### Finding the biaxial strain in the (010) plane that gives Si7Ge4Sn (Cm) a chosen volume per atom

We want the biaxial strain in the (010) plane that brings the volume per atom of Si7Ge4Sn (Cm) to 21.00 Å³, to within 0.04 Å³. Calculations with PBEsol in VASP are used to find it. Calculations are available only at the following settings: -3, -2, -1 and 0 %.

Our first setting is 0 %. The result is 21.88 Å³. So far the result is too high, and stretching a crystal usually gives it more volume. The search therefore moves to -1 %, on the side that corrects this, and obtains 21.55 Å³.

Drawing a straight line through the last two results, we expect the target near -2.7 %. We run the closest available setting, -3 %, and get 20.98 Å³. With that, the target is reached within the tolerance and the workflow stops.